We looked for a crystal among 15 crystals that contain gallium whose band gap is 2.564 eV, within 0.070 eV, calculating one candidate at a time using RPBE+D3 in GPAW. The geometries used here come from an earlier relaxation with PBEsol, not with the method that produced the tabulated values. The mean atomic mass of every candidate is already known and is listed below.

```
candidate	structure	mean atomic mass (u)
Ga4SbAsP2	I-4	67
GaIn2P3	Imm2	65
Ga3SbAs2	C222_1	80
GaInAsN	P3m1	68
AlGa2N3	Imm2	35
GaInSbN	P3m1	80
AlGa2As3	I-4m2	65
GaInAs2	Pm	84
GaSb2P3	Imm2	68
Ga2In2SbAs3	Cm	89
GaSb	zinc blende	96
Al5Ga2InAs6P2	Pm	56
Al2GaP3	Imm2	36
GaInCu2S4	I-4	55
GaIn3Sb3As	Cm	107
```

Earlier data on crystals that contain gallium point the way here. Those with a higher mean atomic mass mostly show a smaller band gap.

The search begins with GaSb2P3, which gives 0.000 eV.

That is too low, so a crystal with a lower mean atomic mass comes next: AlGa2N3, with a mean atomic mass of 35 u. It gives 2.595 eV.

This crystal meets the target of 2.564 eV and is the one we wanted. The search took two runs.